**A target electron affinity among films that contain copper**

The question is which of 12 films that contain copper has an electron affinity of 2.60 eV, within 0.08 eV. The electron affinity is calculated one candidate at a time with PBE in VASP 6.6.1. Structural relaxation was done separately, using PBEsol. The band gap of each candidate is known from earlier calculations. The values are listed below.

| candidate | crystal structure | film | band gap (eV) |
|---|---|---|---|
| InCu3O2(0001) | R-3m | 13.0 Å | 0.319 |
| GaCuSeS(010) | Cc | 3.8 Å | 2.019 |
| InCuSe2(11-20) | P3m1 | 8.1 Å | 0.717 |
| GaCuSe2(110) | I-42d | 4.0 Å | 1.878 |
| InCuSeS(11-20) | P3m1 | 8.0 Å | 0.584 |
| LiCuBrCl(11-20) | P3m1 | 3.9 Å | 2.513 |
| CuCl(10-10) | wurtzite | 12.9 Å | 1.179 |
| CuAsS(100) | Pnma | 11.3 Å | 0.186 |
| BaCu2S2(100) | I4/mmm | 7.7 Å | 0.525 |
| LaCuO2(11-20) | R-3m | 5.7 Å | 1.740 |
| AlInCu2O4(010) | C2/m | 7.6 Å | 0.307 |
| CuAgSnSe3(010) | Cm | 4.1 Å | 0.600 |

Earlier results indicate a rule for films that contain copper. Those with a larger band gap mostly show a smaller electron affinity. The search relies on this rule.

1. Candidate one is InCuSeS(11-20). Its calculated electron affinity is 4.49 eV.
2. The value is above the target. The next candidate needs a larger band gap. LiCuBrCl(11-20) has 2.513 eV and gives 2.57 eV.

This matches the target of 2.60 eV within the tolerance. It is the crystal that was sought.